### The share of Ni replaced by Pt at which Ta2Ni (I4/mcm) reaches a desired bulk modulus

We look for the share of Ni replaced by Pt that brings the bulk modulus of Ta2Ni (I4/mcm) to 244.04 GPa, within 1.00 GPa, using PBEsol calculations in the unnamed plane-wave code. Each candidate setting must come from this list: 0, 25, 50, 75 and 100 %.

A first calculation at 0 % yields 233.94 GPa.

No setting lies past the first one, and that first run gives a value that is too low. The search therefore turns to the remaining side and tries 25 %, which produces 238.62 GPa.

A straight line through the last two runs reaches the target at about 54 %. The nearest available setting is 50 %, and it gives 243.49 GPa.

That meets the target of 244.04 GPa within the tolerance, so no further runs are needed.